Sought here is the biaxial strain in the (0001) plane at which B6O (R-3m) attains a c-axis lattice thermal conductivity at 300 K of 182 W/(m K), within 1 W/(m K), as calculated with PET-OMAD-S in UPET 0.3.1. For this search, the permitted settings are -3, -2, -1 and 0 % and no others.

With the first setting, -3 %, the value is 197 W/(m K). Because the opening run already used the outermost setting and came out too high, the search could move in one direction only. The next run used -2 %, with the result 190 W/(m K). From a linear estimate through the last two runs, the target lies at about -0.9 %. The closest setting, -1 %, gives 182 W/(m K). The target of 182 W/(m K) is met within the tolerance, and no further runs are needed.